**Search among crystals that contain beryllium for a wanted basal-plane Drude plasma energy**

Here the question is which of 9 crystals that contain beryllium reaches a basal-plane Drude plasma energy of 3.75 eV within 0.10 eV, answered by calculating one candidate at a time with PBEsol in VASP. Earlier calculations provide the volume per atom of each candidate, as given in the table below.

<table>
<tr><th>candidate</th><th>structure</th><th>volume per atom (Å³)</th></tr>
<tr><td>ZrBe5</td><td>P6/mmm</td><td>10.24</td></tr>
<tr><td>BeAu2</td><td>I4/mmm</td><td>13.97</td></tr>
<tr><td>Ta2Be</td><td>I4/mcm</td><td>14.47</td></tr>
<tr><td>HfBe5</td><td>P6/mmm</td><td>9.99</td></tr>
<tr><td>Be5Cd</td><td>R32</td><td>10.25</td></tr>
<tr><td>ZnBe</td><td>R-3m</td><td>10.91</td></tr>
<tr><td>ScBe5</td><td>P6/mmm</td><td>10.25</td></tr>
<tr><td>Zn5Be</td><td>R32</td><td>13.06</td></tr>
<tr><td>BeCd5</td><td>R32</td><td>18.91</td></tr>
</table>

In earlier results for crystals that contain beryllium, a larger volume per atom usually came with a higher basal-plane Drude plasma energy. Candidates were selected with this in mind. Calculation starts with BeCd5, which gives 7.05 eV. Too high. A crystal with a smaller volume per atom is chosen, Zn5Be (13.06 Å³), and gives 6.89 eV. The value lies above the target. The search therefore moves to HfBe5, whose volume per atom of 9.99 Å³ is smaller, and obtains 3.69 eV. This crystal is therefore the one sought, and the search ends here.